### Tuning the biaxial strain in the (0001) plane to reach a chosen volume per atom in YSi2 (P6/mmm)

The goal is a volume per atom of 19.07 Å³ for YSi2 (P6/mmm), within 0.04 Å³. We look for the biaxial strain in the (0001) plane that gives it. The runs use PBEsol in Quantum ESPRESSO. The catch is that runs exist for 0, +1, +2 and +3 % and for nothing in between.

The search begins at 0 %, which gives 18.59 Å³.
The value came out too low. What we know is that stretching a crystal usually gives it more volume. So +1 % is the sensible next step. It gives 18.84 Å³.
Use the last two points for a linear estimate. That gives about +1.9 %. The available setting nearest to it is +2 %, with 19.08 Å³.
That is close enough to the target. The search took three runs.